**Selecting one of the crystals that contain hafnium by its Debye temperature**

MACE-MPA-0 calculations in MACE are run on 13 crystals that contain hafnium, one at a time, until one shows a Debye temperature of 477.45 K within 9.00 K. Each candidate's volume per atom is already available from earlier calculations, as shown here.

\begin{tabular}{lrr}
\hline
candidate & structure & volume per atom (Å³) \\
\hline
ZrHfPtP & P2\_1/m & 17.929 \\
HfZnO3 & R-3c & 12.063 \\
Hf2Ti3CrN6 & P-6 & 11.119 \\
Ca4Zr3HfS12 & Pm & 22.045 \\
Hf2SiGeO8 & Cmm2 & 10.603 \\
Ba3Zr2HfO9 & Cmmm & 15.238 \\
HfSnO4 & Cmmm & 12.694 \\
Hf3N4 & Fd-3m & 13.124 \\
Hf3GeO8 & P2/m & 11.991 \\
ZrHfCrN3 & P3m1 & 10.691 \\
Ba3HfSn2O9 & P4/mmm & 14.716 \\
Sr3Hf2TaO9 & P4/mmm & 13.931 \\
Ba2HfNbO6 & P4/mmm & 14.628 \\
\hline
\end{tabular}

Among crystals that contain hafnium, a larger volume per atom has mostly gone with a lower Debye temperature in earlier results, and the search uses this. The first candidate is ZrHfPtP, with a Debye temperature of 300.96 K. This is too low, so the next candidate has a smaller volume per atom: Hf2Ti3CrN6, at 11.119 Å³. It gives 496.33 K. Drawing a straight line through the last two points gives a volume per atom of about 11.777 Å³ for the target. Hf3GeO8, with 11.991 Å³, is the nearest remaining candidate and gives 494.74 K. The value is too high. Moving to a larger volume per atom, we take HfSnO4, whose volume per atom is 12.694 Å³, and obtain 488.49 K. A linear estimate from the last two results places the target near a volume per atom of 13.936 Å³. The closest candidate left is Sr3Hf2TaO9, at 13.931 Å³, which yields 473.22 K. That matches the target of 477.45 K, and the search among the crystals stops here.